The task is to find, among 10 crystals with the rutile structure, a crystal with a density of 2.1 g/cm³, to within 0.4 g/cm³. Each candidate is calculated separately with PET-MAD-S 1.6 in UPET 0.3.1.

Each candidate's mean atomic mass is already available. The table lists it.

| candidate | mean atomic mass (u) |
|---|---|
| RuS2 | 55.1 |
| Hg2B | 137.3 |
| ZnF2 | 34.5 |
| K2O | 31.4 |
| Ti2N | 36.6 |
| Li2O | 10.0 |
| PbO2 | 79.7 |
| IrO2 | 74.7 |
| RuSe2 | 86.3 |
| RuO2 | 44.4 |

For crystals with the rutile structure, earlier results link a higher mean atomic mass to a higher density in most cases. The choice of candidates follows this rule.

1. The first candidate is PbO2. Its density comes out as 9.3 g/cm³.
2. Since the value is above the target, the next choice is K2O, whose mean atomic mass is lower at 31.4 u. The result is 2.0 g/cm³.

The result matches the target of 2.1 g/cm³, so this is the crystal sought. The search ends after two runs.